We search for the biaxial strain in the (001) plane that brings the maximum zone-centre phonon frequency without LO shift of Ag4Br3Cl (Pm-3m) to 151.0 cm⁻¹, with a tolerance of 1.0 cm⁻¹. Each run uses GFN1-xTB in tblite. The choice of settings is limited to -2.4, -1.6, -0.8 and 0 %.

The first run, at 0 %, gives 133.9 cm⁻¹. The first result, taken at an end of the range, was too low. This leaves only one direction open. Running with -1.6 % gives 151.3 cm⁻¹. With 151.3 cm⁻¹ at -1.6 %, the target of 151.0 cm⁻¹ is met after two runs.